## A search of crystals of two elements for a target minimum direct gap

Our question is which of 11 crystals of two elements has a minimum direct gap equal to 1.21 eV, within a tolerance of 0.04 eV. We answer it by calculating one candidate at a time, with rSCAN in VASP 6.6.1.

We start from earlier calculations, which provide the volume per atom of each candidate. The following table summarizes them.

```
candidate,volume per atom (Å³)
PtP2 (Pa-3),15.63
Si5Sn (Cmc2_1),23.67
ZnO (P4_2/mnm),12.39
PbSe2 (Pbcn),31.21
PdP2 (Pa-3),15.74
SiSn (wurtzite),27.34
RuAs2 (Pnnm),16.86
TiC (zinc blende),13.10
Si3Ge (P3m1),20.72
InP (wurtzite),25.68
ScN (P6_3/mmc),13.43
```

Within crystals of two elements, earlier results show that the minimum direct gap is mostly smaller when the volume per atom is larger. This observation guides the choice that follows.

The first candidate is RuAs2, with a calculated minimum direct gap of 0.93 eV.

Since the value is too low, the next candidate should have a smaller volume per atom. We take ZnO (12.39 Å³) and find 1.21 eV.

This is the crystal we were looking for, and the search ends here after two runs.